# Locating a crystal of required change in volume per atom among silver-doped crystals

A crystal is sought among 9 silver-doped crystals whose change in volume per atom lies within 0.10 % of 1.01 %. The candidates are calculated in turn with SevenNet-0, run in SevenNet 0.13.0. Values of distance to the site's neighbours, known from earlier calculations, are as follows for each candidate.

| candidate | crystal structure | defect | mean distance to neighbours (Å) |
|---|---|---|---|
| Cu3Ge | P6_3/mmc | Ag-doped, cell of 24 atoms | 2.7177 |
| BaCd11 | I4_1/amd | Ag-doped, cell of 24 atoms | 3.2433 |
| FeRh | CsCl type | Ag-doped, cell of 32 atoms | 2.6702 |
| MgPt5P | P4/mmm | Ag-doped, cell of 28 atoms | 2.8618 |
| GeFe2O4 | spinel | Ag-doped, cell of 28 atoms | 2.2151 |
| PbTe | rock salt | Ag-doped, cell of 32 atoms | 3.1788 |
| NiSi | Pnma | Ag-doped, cell of 32 atoms | 2.6199 |
| MgCdSeS | P3m1 | Ag-doped, cell of 36 atoms | 2.6152 |
| PdPb2 | I4/mcm | Ag-doped, cell of 24 atoms | 3.0636 |

For silver-doped crystals, earlier results suggest that a larger distance to the site's neighbours usually comes with a smaller change in volume per atom, so the choice follows that trend.

The first candidate is Ag-doped Cu3Ge. Its change in volume per atom comes out as 2.42 %. A candidate with a larger distance to the site's neighbours should bring the value down. The next one is Ag-doped PdPb2, whose distance to the site's neighbours is 3.0636 Å, and it gives 1.15 %. From a linear estimate, the target corresponds to a distance to the site's neighbours of roughly 3.1017 Å. We therefore calculate Ag-doped PbTe, whose distance to the site's neighbours of 3.1788 Å is nearest to this, and obtain -1.72 %. In all, three runs were made, with 1.01 % as the aim. The results and the guiding rule narrow the distance to the site's neighbours of the wanted crystal to the range from 3.0636 Å to 3.1788 Å. No candidate still untried lies in this range, so the search closes without a match. The best result was Ag-doped PdPb2's, at 1.15 %.